Determination of the biaxial strain in the (110) plane that yields a prescribed volume per atom in FeCoMo4B4 (P4/m)

The aim is a volume per atom of 10.09 Å³ for FeCoMo4B4 (P4/m), with a tolerance of 0.02 Å³. The required biaxial strain in the (110) plane is located by a series of MACE-MPA-0 calculations in MACE. The settings considered here are restricted to -2, -1, 0, +1 and +2 %.

A first calculation at 0 % gives 10.31 Å³.

It is known that stretching a crystal usually gives it more volume. With the current value too high, the calculation was therefore repeated at -1 %, which yielded 10.21 Å³.

A linear estimate from the last two runs places the target near -2.2 %. The closest setting available is -2 %, and it yields 10.10 Å³.

With 10.10 Å³ at -2 %, the target is met within the tolerance.